**Dependence of the maximum atomic spin moment of VSnSe4 (P-3m1) on the biaxial strain in the (0001) plane**

The question here is which biaxial strain in the (0001) plane gives VSnSe4 (P-3m1) a maximum atomic spin moment of 1.426 μB, within 0.005 μB. It is answered by a series of LDA calculations in SIESTA. Structural relaxation was done separately, with PBE+D3(BJ), before the properties were calculated. Calculations are available only at the settings 0, +0.75, +1.5 and +2.25 %.

The first run, at +1.5 %, gives 1.464 μB.

This is too high. A single run does not show which way the setting should move, so a second run is made at +0.75 %. It gives 1.429 μB. This meets the target of 1.426 μB within the tolerance, and the search concludes after two runs.